We search 9 crystals of the CsCl type that contain phosphorus for a density of 3.15 g/cm³, within 0.30 g/cm³, calculating one candidate at a time with PBE in VASP.

The table below gives the known mean atomic mass of every candidate.

| candidate | mean atomic mass (u) |
|---|---|
| GaP | 50.3 |
| WP | 107.4 |
| IrP | 111.6 |
| CuP | 47.3 |
| BiP | 120.0 |
| AlP | 29.0 |
| SbP | 76.4 |
| ZnP | 48.2 |
| PTe | 79.3 |

For crystals of the CsCl type that contain phosphorus, earlier results indicate that the density is mostly higher where the mean atomic mass is higher. The choice of candidates follows this.

A first calculation for WP gives 12.98 g/cm³.

Being above the target, this calls for a lower mean atomic mass. AlP, at 29.0 u, gives 3.17 g/cm³.

This crystal satisfies the tolerance and is the one looked for, and the search concludes after two runs.